For MgZnTe2 (R3m), we search for the pressure that yields a lattice parameter c of 21.710 Å within 0.010 Å, running PBEsol calculations in Quantum ESPRESSO. We restrict the runs to 0, 0.5, 1 and 1.5 GPa, and no intermediate settings are computed.

Starting at 1.5 GPa, we find 21.590 Å. The search now has a value that is too low. Because pressure usually shortens the lattice parameters, it turns to 0.5 GPa, and this run produces 21.744 Å. The target sits between the values at 0.5 GPa and 1.5 GPa. The intermediate setting 1 GPa gives 21.672 Å. Neither 0.5 GPa nor 1 GPa brings the result within the tolerance, although the target of 21.710 Å lies between their values. The search therefore reports 0.5 GPa as the closest, with 21.744 Å, and estimates from a straight line between the two that the target lies at about 0.74 GPa.